Goal: among 10 crystals of space group R3m, one with a density of 10.6 g/cm³, within 0.2 g/cm³. Candidates run one by one with PBEsol in Quantum ESPRESSO.

Candidates and their known mean atomic mass:

| candidate | mean atomic mass (u) |
|---|---|
| AlInSbN | 69.39 |
| W2Si3C5 | 51.20 |
| InB4N5 | 22.81 |
| AlBiO3 | 56.79 |
| Li3Zr2Ir3B | 87.86 |
| Al2Ga3P4N | 40.10 |
| NiAgAsCl | 69.23 |
| AlBP2 | 24.93 |
| CrCuS2 | 44.92 |
| Ga4InP5 | 54.86 |

In earlier results for crystals of space group R3m, the density is mostly higher when the mean atomic mass is higher. This is used to pick candidates.

InB4N5 first: 5.0 g/cm³. That is too low, so the next candidate has a higher mean atomic mass: NiAgAsCl, with 69.23 u. It gives 6.6 g/cm³. The value lies below the target, and a candidate with a higher mean atomic mass is taken: Li3Zr2Ir3B (87.86 u), which gives 10.6 g/cm³. That meets the target. The search ends with this crystal after three runs.